## The pressure at which CuI (zinc blende) reaches a given volume per atom

We seek the pressure at which CuI (zinc blende) has a volume per atom of 19.6 Å³, to within 0.3 Å³, and determine it with PBE calculations in the unnamed plane-wave code. We are restricted to the settings -2, -1, 0, 1.8, 4.2, 9, 18, 30, 45 and 60 GPa, since these are the only ones for which calculations can be run.

A first calculation at 4.2 GPa yields 25.8 Å³. The value so far is too high. Since pressure lowers the volume per atom, the next setting lies on the side that corrects this, and it is 60 GPa. It gives 17.7 Å³. Drawing a straight line through the last two results, we expect the target at about 46.9 GPa. The closest setting we can use is 45 GPa. It gives 18.7 Å³. The last two runs, joined by a straight line, point to roughly 31.5 GPa. At 30 GPa, the nearest available setting, the result is 20.2 Å³. The available settings do not allow the target of 19.6 Å³ to be met within the tolerance. The two neighbouring settings 30 GPa and 45 GPa bracket it, and 30 GPa comes nearer, with 20.2 Å³. A straight line between their results meets the target at about 36.0 GPa.